Finding a crystal with a given effective hole mass among crystals of three elements

The task: find one of 15 crystals of three elements whose effective hole mass is 0.528 mₑ, within 0.040 mₑ. We calculate candidates one by one with PBE in FLEUR MaX-R8.1. All structures are first relaxed with PBE+D3(BJ). Only then do we compute the values. We already know the minimum direct gap of every candidate from earlier calculations. Here they are.

| candidate | structure | minimum direct gap (eV) |
|---|---|---|
| ZrPtS4 | P2/m | 0.82 |
| BiIO | P4/nmm | 1.86 |
| YIO | P4/nmm | 3.65 |
| MoSeS | P6_3mc | 1.60 |
| MoAsBr | R3m | 0.80 |
| MoTeSe | R3m | 1.31 |
| TlSbO2 | P4mm | 1.63 |
| MoTeSe | P6_3mc | 1.30 |
| GaInS2 | P-6m2 | 0.99 |
| Sb2Te2S | R3m | 0.46 |
| Ga4TeSe3 | P3m1 | 0.45 |
| SnSeS | C2/m | 1.01 |
| PtSnS4 | P2/m | 1.11 |
| GaIn2Se3 | C2/m | 1.04 |
| CdHgCl4 | C2/m | 2.55 |

Earlier data on crystals of three elements show a trend. Those with a larger minimum direct gap mostly also have a larger effective hole mass. We let this trend guide the search.

The search begins with GaIn2Se3, at an effective hole mass of 0.247 mₑ. The value falls short. We choose MoSeS, whose minimum direct gap of 1.60 eV is larger. The calculation yields 0.788 mₑ. We draw a straight line through the last two points. It predicts the target near a minimum direct gap of 1.33 eV. The closest remaining candidate is MoTeSe (R3m) (1.31 eV). Its result is 1.057 mₑ. MoTeSe (R3m) breaks the rule of thumb. Its result moves away from the target. The minimum direct gap alone does not decide. We continue. We need a lower value, so we move to a smaller minimum direct gap. PtSnS4 has 1.11 eV and gives 0.501 mₑ. This is within the tolerance of the target, and the search stops after four runs.